The question is at which share of Sn replaced by Pb the volume per atom of SnTe (rock salt) reaches 32.9 Å³, within 0.1 Å³. Calculations with PBE in the unnamed code answer it. No runs can be made at settings other than 0, 25, 50, 75 and 100 %.

At 50 %, the first run gives 34.2 Å³. The result lies above the target. The direction of change is not yet known. A second run follows at 75 %. It gives 34.8 Å³. The last step went the wrong way. The next run is at 25 %, on the other side. It gives 33.6 Å³. The target is still ahead in the same direction. The run at 0 % gives 32.9 Å³. The target of 32.9 Å³ is met within the tolerance. The search stops here.